Adjusting the share of Ga replaced by Al to reach a required density of Ga4Sb3P (Amm2)

The question is at which share of Ga replaced by Al the density of Ga4Sb3P (Amm2) reaches 4.60 g/cm³, within 0.07 g/cm³. This is answered by calculations with PBEsol in VASP. Only a fixed set of settings can be used for the runs, namely 0, 25, 50, 75 and 100 %.

The first run, at 0 %, gives 5.33 g/cm³. The first run was made at an extreme of the available settings, and its result was too high. Only settings on one side therefore remain, so 25 % was tried next. This gave 4.96 g/cm³. From a straight line through the two most recent results, the target should be met near 49 %. The run was made at 50 %, the nearest possible setting, giving 4.60 g/cm³. The target of 4.60 g/cm³ is thus met within tolerance, and the search stops here.